The aim is to find, among 10 crystals of space group Fm-3m that contain fluorine, a crystal whose volume per atom is 18.232 Å³ to within 0.200 Å³. The volume per atom was computed with MACE-MPA-0+D3(BJ) in MACE 0.3.16, one candidate at a time. The table below lists the mean atomic mass of each candidate, which is already known.

```
candidate  mean atomic mass (u)
Rb2KCrF6                  37.60
Rb2InAgF6                 50.76
K2InAgF6                  41.49
Cs2NaFeF6                 45.86
Rb2MnF6                   37.76
Na3InF6                   29.78
RbKMg2F6                  28.72
K2NaAlF6                  24.22
RbKCa2F6                  31.87
Cs2SiF6                   45.32
```

In earlier results for crystals of space group Fm-3m that contain fluorine, the mean atomic mass and the volume per atom mostly rise together, so that a higher mean atomic mass goes with a larger volume per atom. We use this to pick candidates. For the first candidate, Na3InF6, the calculation yields a volume per atom of 15.542 Å³. The value lies below the target. A crystal with a higher mean atomic mass is therefore next: K2InAgF6, whose mean atomic mass is 41.49 u. It gives 18.103 Å³. This crystal satisfies the target of 18.232 Å³, which ends the search.